Determination of the share of Y replaced by La that yields a target lattice parameter a in YAs (rock salt)

For YAs (rock salt), the share of Y replaced by La is sought that yields a lattice parameter a of 5.8093 Å, with a tolerance of 0.0200 Å. Answers are obtained from LDA calculations carried out with CP2K 2026.2. The available runs are restricted to settings of 0, 25, 75 and 100 %.

An initial calculation at 100 % yields 6.0742 Å.

A result that is too high at the outermost setting leaves only one direction open. The subsequent run therefore used 75 %, for which the value was 5.9907 Å.

A straight line through the last two runs reaches the target at approximately 21 %. The nearest available setting, 25 %, gives 5.7996 Å.

This value lies within the tolerance, and the search therefore ends after three runs.